It is to be determined at which strain along [110] under uniaxial stress the volume per atom of BaIn2 (P4/nmm) reaches 34.539 Å³, within 0.050 Å³. This is answered by calculations with r2SCAN in the unnamed plane-wave code. The available settings are limited to -4.5, -3, -1.5 and 0 %, and no runs are possible at other values.

A first calculation at −3 % yields 33.899 Å³. Because stretching a crystal usually gives it more volume and the current value is too low, −1.5 % is chosen for the next run. It yields 34.204 Å³.

A linear estimate places the target at about +0.1 %. Since 0 % is the nearest setting available, the next run is made there, with a result of 34.514 Å³. This result is accepted as within the tolerance, and the search is concluded.

A complete record of the runs is given in the following table, ordered as they were performed.

| strain (%) | volume per atom (Å³) |
|---|---|
| −3 | 33.899 |
| −1.5 | 34.204 |
| 0 | 34.514 |